Finding a target maximum zone-centre phonon frequency without LO shift among crystals with the zinc-blende structure

Goal: which of 11 crystals with the zinc-blende structure has a maximum zone-centre phonon frequency without LO shift of 111 cm⁻¹, within 20 cm⁻¹? Maximum zone-centre phonon frequency without LO shift calculated one candidate at a time, with PBE+D3(BJ) in GPAW.

Each candidate already has a calculated mean nearest-neighbour distance. The values are below.

```
candidate  mean nearest-neighbour distance (Å)
BP                                      1.9523
ZnS                                     2.3267
HgTe                                    2.8336
GaN                                     1.9798
ZnTe                                    2.6298
GaSb                                    2.6530
InAs                                    2.6430
GaP                                     2.3762
CuCl                                    2.3187
InP                                     2.5487
InSb                                    2.8232
```

For crystals with the zinc-blende structure, a larger mean nearest-neighbour distance mostly goes with a lower maximum zone-centre phonon frequency without LO shift. That is from earlier results. We use it to pick the next candidate. First calculation, InAs: 210 cm⁻¹. The value is too high. With a larger mean nearest-neighbour distance of 2.8232 Å, InSb is next and gives 174 cm⁻¹. Too high. Next comes HgTe, whose mean nearest-neighbour distance is larger at 2.8336 Å. Its result is 109 cm⁻¹. That matches the target of 111 cm⁻¹. This is the crystal we looked for.